Problem: find a crystal among 11 crystals of space group Cm with a maximum zone-centre phonon frequency without LO shift of 442 cm⁻¹, within 20 cm⁻¹. Method: calculate the maximum zone-centre phonon frequency without LO shift with PET-MAD-S 1.6 in UPET 0.3.1, candidate by candidate. The table below lists the mean nearest-neighbour distance of every candidate, taken from earlier calculations.

\begin{tabular}{lr}
\hline
candidate & mean nearest-neighbour distance (Å) \\
\hline
Al5InAs3P3 & 2.4115 \\
Al6Sb3As2P & 2.4947 \\
Zr3Hf2TiN6 & 2.2256 \\
Y2In3BN6 & 2.0028 \\
Si3Ge4Sn3 & 2.5000 \\
AlIn3B2P6 & 2.1835 \\
Al5As4P & 2.4272 \\
AlSbP2 & 2.4091 \\
MgCd2HgSe4 & 2.6170 \\
Mg2Hg3Te4S & 2.7092 \\
Ga2BiN3 & 1.9939 \\
\hline
\end{tabular}

The choice is guided by earlier results for crystals of space group Cm, in which a larger mean nearest-neighbour distance mostly comes with a lower maximum zone-centre phonon frequency without LO shift.

The search starts with Si3Ge4Sn3, which gives 376 cm⁻¹. Too low. A smaller mean nearest-neighbour distance should help, so the next candidate is Al5InAs3P3, with a mean nearest-neighbour distance of 2.4115 Å. It gives 430 cm⁻¹. No further crystals need to be checked, since this one is within the tolerance of the target.